Finding the volume per atom at which Bi (bcc) reaches a chosen pressure

The task in this exercise is to find the volume per atom that brings the pressure of Bi (bcc) to −1.5 GPa, to within 0.3 GPa, using PBE+D3(BJ) as implemented in the unnamed plane-wave code. Calculations are available only at the following settings: 29.192, 30.231, 30.996 and 33.102 Å³.

Starting at 33.102 Å³, the calculation yields −4.3 GPa. So far the result is too low. We know that a smaller volume means a higher pressure. Following that, the next run uses 30.996 Å³ and yields −1.6 GPa. This is within the tolerance, so the search ends.